Setting the volume per atom of CoPt7 (Fm-3m) by adjusting the biaxial strain in the (001) plane

The question here is at which biaxial strain in the (001) plane the volume per atom of CoPt7 (Fm-3m) reaches 14.70 Å³, to within 0.02 Å³. We answer it with PBEsol calculations in VASP. Any answer must be taken from the settings that can actually be run, which are -2, -1, 0, +1 and +2 %.

The search begins with a run at 0 %, giving 14.58 Å³. As stretching a crystal usually gives it more volume, and the result so far is too low, +1 % is tried next. It yields 14.69 Å³. The result lies within the tolerance, which ends the search after two runs.